### Which of the crystals that contain nitrogen reaches a target elastic constant C13

We search among 16 crystals that contain nitrogen for one with an elastic constant C13 of 114.5 GPa within 8.0 GPa, computing one candidate at a time with MACE-MPA-0 in MACE 0.3.16.

We take the formation energy of each candidate from earlier calculations and collect it in the table below.

```
candidate          formation energy (eV/atom)
Hf2TaC2N (P-3m1)                        -1.22
Ta4BrN (P4mm)                           -0.32
ZrNb5CN5 (P4mm)                         -1.02
Zr3HfW2N6 (P-3m1)                       -0.94
Zr2HfCN2 (I4mm)                         -1.55
HfNb5N6 (P-31m)                         -1.07
TiTaN2 (R-3m)                           -1.40
MgSnN2 (R3m)                            -0.30
ZrTi2NbN4 (P4mm)                        -1.54
MgCd2N2 (I4/mmm)                         0.34
TiMoCN (P3m1)                           -0.63
In5AsP3N (R3m)                          -0.08
HfRuN (P3m1)                            -0.60
TiMoN (I4_1md)                          -0.88
Si3Ge3N8 (R3)                           -0.51
ZrTi3CrN5 (I4mm)                        -1.46
```

Among crystals that contain nitrogen, a higher formation energy has mostly gone together with a lower elastic constant C13 in earlier results, and the search makes use of this.

We begin with ZrTi3CrN5 and find 126.7 GPa. The result lies above the target. We move to a higher formation energy and choose TiTaN2 (-1.40 eV/atom), which yields 229.0 GPa. The rule of thumb fails for TiTaN2, so more than the formation energy matters here. We go on with the search. Since the result is too high, we go to a higher formation energy: Si3Ge3N8, at -0.51 eV/atom, gives 110.7 GPa. With its value inside the tolerance around the target of 114.5 GPa, this crystal completes the search after three runs.